Which of 11 crystals of four elements has a formation energy of -0.8731 eV/atom, within 0.0900 eV/atom? We calculate the formation energy with PBEsol in VASP 6.6.1, one candidate at a time. For each candidate, the mean nearest-neighbour distance is already known from earlier calculations. The values are collected in the following table.

<table>
<tr><th>candidate</th><th>structure</th><th>mean nearest-neighbour distance (Å)</th></tr>
<tr><td>Mg3Zn2CdO6</td><td>P1</td><td>1.985</td></tr>
<tr><td>Zr2VMn4W</td><td>R-3m</td><td>2.594</td></tr>
<tr><td>CaZrPd2Pb</td><td>Cmmm</td><td>2.800</td></tr>
<tr><td>Co3Pd2RuSi3</td><td>Amm2</td><td>2.308</td></tr>
<tr><td>CsHClF</td><td>Ima2</td><td>1.750</td></tr>
<tr><td>LiAgB2Te4</td><td>I-4</td><td>2.389</td></tr>
<tr><td>MgInPO5</td><td>P2_1/c</td><td>1.705</td></tr>
<tr><td>LaEuTi2O6</td><td>P4/mmm</td><td>2.103</td></tr>
<tr><td>CdPb2Se2S</td><td>Immm</td><td>2.823</td></tr>
<tr><td>Hf2MoCN2</td><td>P3m1</td><td>2.182</td></tr>
<tr><td>MnCrNi2As2</td><td>Pmm2</td><td>2.343</td></tr>
</table>

We can use what earlier results tell us about crystals of four elements. In these, the ones with a larger mean nearest-neighbour distance mostly also have a higher formation energy, and this steers the search.

Our first calculation is for Zr2VMn4W, with a result of -0.0904 eV/atom.

The value lies above the target, so we turn to Co3Pd2RuSi3, whose mean nearest-neighbour distance of 2.308 Å is smaller. It comes out at -0.5108 eV/atom.

A linear estimate from the last two results suggests a mean nearest-neighbour distance of roughly 2.062 Å. LaEuTi2O6, with 2.103 Å, is the nearest candidate left, and its result is -3.3370 eV/atom.

That is too low, so next we take a crystal with a larger mean nearest-neighbour distance: Hf2MoCN2, whose mean nearest-neighbour distance is 2.182 Å. It gives -1.2548 eV/atom.

Here the search stops. If we follow the rule that guided it and take the results so far into account, the wanted crystal should have a mean nearest-neighbour distance no lower than 2.182 Å and no higher than 2.308 Å. No untried candidate lies in that interval. Our closest result was for Co3Pd2RuSi3, which gave -0.5108 eV/atom.